This workflow searches 9 films that contain lutetium for one whose ionisation energy equals 4.811 eV to within 0.100 eV, calculating candidates one after another with PBEsol in GPAW.

For each candidate, the band gap is known from previous calculations. The values are as follows.

| candidate | crystal structure | film | band gap (eV) |
|---|---|---|---|
| LuCuS2(11-20) | P3m1 | 7.6 Å | 1.682 |
| LuCuIN(11-20) | P3m1 | 3.7 Å | 1.754 |
| LuYO3(11-20) | P6_3/mmc | 5.5 Å | 2.290 |
| LuVO4(001) | I4_1/a | 5.5 Å | 2.932 |
| LuTaO4(010) | P2/c | 10.8 Å | 4.072 |
| LuNiP(110) | half-Heusler | 4.1 Å | 0.163 |
| CsLuS2(11-20) | R-3m | 7.9 Å | 2.383 |
| LuPO4(110) | I4_1/amd | 7.2 Å | 4.574 |
| LuF3(0001) | P-3c1 | 10.3 Å | 6.907 |

In earlier results for films that contain lutetium, crystals whose band gap is larger mostly have an ionisation energy that is higher, which serves as a guide for the selection.

The first candidate is LuNiP(110), whose ionisation energy comes out as 3.347 eV.

This is too low, so the next candidate should have a larger band gap. The choice is LuCuS2(11-20), whose band gap is 1.682 eV, and it gives 4.743 eV.

This crystal satisfies the target within the tolerance, which ends the search after two runs.